Target: an electron affinity of 4.1 eV ± 0.1 eV, among 10 films that contain cadmium. Each electron affinity is calculated individually with HSEsol in VASP. The geometries used here were relaxed with PBE in a separate step.

Earlier calculations give the following values of band gap for the candidates.

\begin{tabular}{lrrr}
\hline
candidate & crystal structure & film & band gap (eV) \\
\hline
Cd2HgTe2Se(100) & I-4m2 & 9.2 Å & 1.527 \\
CdS(110) & zinc blende & 8.3 Å & 2.563 \\
CdHgSeS(11-20) & P3m1 & 8.6 Å & 1.933 \\
ZnCdTe2(11-20) & P3m1 & 9.0 Å & 2.452 \\
MgCdSn2O6(0001) & – & 10 Å, Cd at the surface & 3.564 \\
MgCdSe2(11-20) & P3m1 & 8.6 Å & 2.898 \\
Cd2Si2BiAs3(11-20) & – & 8 Å, Bi at the surface & 0.684 \\
CdPdO2(110) & Pmna & 7.0 Å & 1.750 \\
CdSe(110) & zinc blende & 11.0 Å & 2.004 \\
Cd2SeS(11-20) & P3m1 & 6.4 Å & 2.714 \\
\hline
\end{tabular}

Earlier results for films that contain cadmium show that those with a larger band gap mostly have a smaller electron affinity. This guides the choice of the next candidate.

The first candidate is CdHgSeS(11-20), with an electron affinity of 4.4 eV.

Too high. The next candidate, CdS(110), has a larger band gap of 2.563 eV and gives 4.1 eV.

It is the crystal that was looked for, found after two runs.